Search of crystals that contain platinum for a crystal of given Fermi velocity

The aim is to find, among 9 crystals that contain platinum, a crystal with a Fermi velocity of 9.4 ×10⁵ m/s, to within 0.2 ×10⁵ m/s. Each candidate is calculated in turn with rVV10 in VASP 6.6.1.

For each candidate, the volume per atom is already known from earlier calculations:

| candidate | volume per atom (Å³) |
|---|---|
| PtSi (CsCl type) | 15.10 |
| PtSi (zinc blende) | 20.55 |
| FePt (WC type) | 14.48 |
| FePt2 (P-3m1) | 15.19 |
| PtSi (wurtzite) | 20.31 |
| Al2Pt (I4/mmm) | 15.62 |
| Fe3Pt (Cu3Au type) | 13.29 |
| Cu2AuPt (F-43m) | 15.24 |
| PtSi (rock salt) | 16.70 |

Within crystals that contain platinum, earlier results link a larger volume per atom to a higher Fermi velocity in most cases. I let this steer the search.

I start with PtSi (wurtzite), which gives 8.7 ×10⁵ m/s. Since the value falls short, I move to a larger volume per atom and choose PtSi (zinc blende) (20.55 Å³). The result is 9.3 ×10⁵ m/s. It matches the target of 9.4 ×10⁵ m/s, and I stop after two runs.